Tuning the band gap of MgCd3Te2Se2 (P3m1) by thickness of a film with (11-20) faces

Target: a band gap of 1.58 eV for MgCd3Te2Se2 (P3m1), within 0.06 eV. Calculations with PBEsol in GPAW search over thickness of a film with (11-20) faces. Before these calculations, each structure was relaxed with PBE. The search is limited to runs at 4.5, 6.8, 9 and 11.3 Å.

A first calculation at 4.5 Å yields 2.50 eV.

The first run used the extreme setting and gave a value that is too high, so only settings on one side remain. The next is 9 Å, which gives 1.61 eV. This is within tolerance of the target, 1.58 eV, and the search ends after two runs.